Which of the films with (110) faces has the electron affinity we need

Here is the search for an electron affinity of 1.1 eV, within 0.2 eV, among 12 films with (110) faces. The electron affinity was calculated for one candidate at a time, with r2SCAN in VASP 6.6.1. Bear in mind that the structures were relaxed with a different method, PBEsol, before these runs.

From earlier calculations, the band gap of each candidate is as follows:

| candidate | crystal structure | film | band gap (eV) |
|---|---|---|---|
| CaHF(110) | half-Heusler | 11.5 Å | 4.56 |
| Mg2HgSi3N6(110) | – | 10 Å, Hg at the surface | 2.49 |
| GeS2(110) | I-42d | 13.8 Å | 2.33 |
| SrO(110) | rock salt | 5.4 Å | 1.46 |
| Al5In2N7(110) | – | 11 Å, In at the surface | 0.69 |
| BAs(110) | – | 14 Å, As at the surface | 0.55 |
| CdO(110) | zinc blende | 10.8 Å | 0.66 |
| AlN(110) | zinc blende | 13.9 Å | 3.23 |
| ScCuSe2(110) | I-42d | 8.0 Å | 1.02 |
| Zn2SO(110) | P4/mmm | 9.5 Å | 1.07 |
| CdSe(110) | zinc blende | 12.9 Å | 1.61 |
| B4As3N(110) | – | 14 Å, N at the surface | 0.17 |

Among films with (110) faces, a larger band gap usually goes with a smaller electron affinity, at least in earlier results. That steered which candidates I picked.

First up was BAs(110), at 4.7 eV. Being above the target, this pointed towards a larger band gap, so I took AlN(110) next, with a band gap of 3.23 eV, and got 2.6 eV. A straight line through the last two results puts the target at a band gap of about 5.14 eV. Of those left, CaHF(110) comes nearest with 4.56 eV, and it gave 0.5 eV. No luck, I'm sorry to say. The search is done, and whilst the results and the guiding rule suggest a band gap somewhere from 3.23 eV to 4.56 eV, there isn't an untried candidate within those bounds. Of everything tested, CaHF(110) came nearest, at 0.5 eV.